The goal: among 10 crystals that contain phosphorus, find a transverse speed of sound of 5.2 km/s. Within 0.1 km/s is fine. The transverse speed of sound comes from PBEsol, run in VASP, candidate by candidate. Each candidate has a known mean nearest-neighbour distance from earlier calculations. They are listed below.

| candidate | structure | mean nearest-neighbour distance (Å) |
|---|---|---|
| AlBP2 | R3m | 2.0763 |
| Al4P3N | P-43m | 2.1210 |
| CaPd2P2 | I4/mmm | 2.4687 |
| Nb2As3P | Cm | 2.5343 |
| InBAsP | Pmn2_1 | 2.1250 |
| Al4AsPN2 | P-42m | 2.0704 |
| In4BiSbP2 | Pmm2 | 2.6560 |
| TaP | rock salt | 2.5077 |
| VNiP | half-Heusler | 2.3295 |
| Ca3Ag3As2P | P-62m | 2.7756 |

For crystals that contain phosphorus, a larger mean nearest-neighbour distance mostly goes with a lower transverse speed of sound. That is what earlier results show. So it guides our choice.

First candidate: Ca3Ag3As2P. Result: 2.8 km/s.

That's below the target. We go for a smaller mean nearest-neighbour distance: InBAsP, with 2.1250 Å. Result: 3.3 km/s.

The value is too low, so we move to a smaller mean nearest-neighbour distance. We take AlBP2 (2.0763 Å) and get 5.2 km/s.

This crystal fits. The search ends here.